Candidate by candidate, PBE calculations in GPAW 26.7.0 test 8 crystals that contain germanium for a band gap within 0.1 eV of 2.4 eV. Before these calculations, PBEsol relaxes the crystal structures. The following table gives the known mean atomic mass of each candidate.

| candidate | structure | mean atomic mass (u) |
|---|---|---|
| HfSiGe2O8 | C2/m | 40.0 |
| TaSi7Ge4C4 | P3m1 | 44.8 |
| Si5Ge7 | Cm | 54.1 |
| Si2GeSnC2 | Cm | 45.3 |
| SiGeO4 | P-42_1m | 27.5 |
| Si2Ge3Sn3 | Pmm2 | 78.8 |
| Ge3Sn3P8 | P-6 | 58.7 |
| GePb2O6 | C2 | 64.8 |

For crystals that contain germanium, earlier results link the two properties in opposite directions: where the mean atomic mass is higher, the band gap is mostly smaller. That pattern steers the search. The first candidate is SiGeO4, and its band gap comes out at 2.8 eV. To bring the value down, we try TaSi7Ge4C4, with a mean atomic mass of 44.8 u, which is higher. It returns 0.0 eV. To raise the value, we try HfSiGe2O8, with a mean atomic mass of 40.0 u, which is lower. It returns 2.4 eV. This is the crystal the search is after, found after three runs.